At which biaxial strain in the (001) plane does the band gap of In5S5Cl (P2_1/m) come to 1.02 eV, to within 0.01 eV? This is answered here by LDA calculations using CP2K. Prior to these calculations, all structures were relaxed using PBE. The available settings are restricted to 0, +0.75, +1.5 and +2.25 %.

The search is begun at 0 %, where 1.05 eV is found. The first run was made at an extreme of the available settings, and the value obtained was too high. Only the settings on one side therefore remain, and +0.75 % is taken next. It gives 1.02 eV. The result agrees with the target, 1.02 eV, to within the tolerance. The search is therefore stopped.